The aim is to identify one of 10 crystals that contain cadmium with a minimum direct gap of 1.167 eV, accurate to 0.040 eV, and PBE+D3(BJ) calculations in Quantum ESPRESSO are carried out candidate by candidate. Structural relaxation preceded the calculations and was performed with PBE. The following table records the mean atomic mass, already known for every candidate.

<table>
<tr><th>candidate</th><th>structure</th><th>mean atomic mass (u)</th></tr>
<tr><td>ZnCd2S3</td><td>I-4m2</td><td>64.4</td></tr>
<tr><td>Zn4Cd4SeS7</td><td>P3m1</td><td>63.4</td></tr>
<tr><td>Zn2CdSe3</td><td>P3m1</td><td>80.0</td></tr>
<tr><td>Mg3CdTe4</td><td>P-43m</td><td>87.0</td></tr>
<tr><td>CdZnS2</td><td>Pmc2_1</td><td>60.5</td></tr>
<tr><td>La2CdS4</td><td>spinel</td><td>74.1</td></tr>
<tr><td>ZnCdTe2</td><td>R3m</td><td>108.2</td></tr>
<tr><td>CdHgS2</td><td>P-4m2</td><td>94.3</td></tr>
<tr><td>Mg3Zn4CdO8</td><td>Pm</td><td>35.9</td></tr>
<tr><td>Cd5Te2SeS2</td><td>I-4m2</td><td>96.0</td></tr>
</table>

Since earlier results for crystals that contain cadmium show that those with a higher mean atomic mass mostly have a smaller minimum direct gap, the mean atomic mass of each candidate offered a guide to where its minimum direct gap would lie.

The first candidate is Zn2CdSe3, whose minimum direct gap comes out as 0.694 eV. As the result falls short of the target, the search turns to a crystal with a lower mean atomic mass, namely CdZnS2 (60.5 u), and obtains 1.408 eV. On a linear estimate from the two latest results, the target corresponds to a mean atomic mass of roughly 67.1 u, so ZnCd2S3 (64.4 u), the closest of those left, is calculated next and yields 1.246 eV. Too high a result leads next to La2CdS4, whose mean atomic mass of 74.1 u is higher, and the calculation gives 1.147 eV. As this result meets the target within the tolerance, this crystal is the one being looked for, and the search was complete after four runs.